Identifying a crystal with a prescribed density of states near the Fermi level among crystals that contain tantalum

Which of 12 crystals that contain tantalum has a density of states near the Fermi level of 0.737 states/eV per atom, within a tolerance of 0.020 states/eV per atom? To answer this, the density of states near the Fermi level of individual candidates is calculated in turn with PBE in SIESTA 5.4.2. Structural relaxation had been carried out beforehand with LDA, and the resulting structures were used without further change. The mean atomic mass of each candidate is already known and is listed in the following table.

\begin{tabular}{lrr}
\hline
candidate & structure & mean atomic mass (u) \\
\hline
Ba2TiTaO6 & P4/mmm & 59.95 \\
TaNbCo6 & P4/mmm & 78.43 \\
TaMnAlPt & F-43m & 114.49 \\
TaMoC2 & R-3m & 75.23 \\
Ti3TaC4 & P-43m & 46.57 \\
TaMo5 & P2/m & 110.12 \\
HfTaNb2N4 & Pmm2 & 75.16 \\
TiTa3C3 & R3m & 89.54 \\
TaNiSi & half-Heusler & 89.24 \\
TiTaNbMo3 & Cmm2 & 101.60 \\
Ta3Nb3C4 & P3m1 & 86.96 \\
TaMnAlNi & F-43m & 80.39 \\
\hline
\end{tabular}

Among crystals that contain tantalum, a higher mean atomic mass has generally been found to accompany a higher density of states near the Fermi level in earlier results. The selection of candidates is guided accordingly.

Starting with TaMo5, the calculated density of states near the Fermi level is 0.501 states/eV per atom. This value is too low, so a crystal with a higher mean atomic mass is considered next: TaMnAlPt, whose mean atomic mass is 114.49 u. It gives 0.731 states/eV per atom. The result matches the target of 0.737 states/eV per atom within the tolerance, so this crystal is identified as the one sought.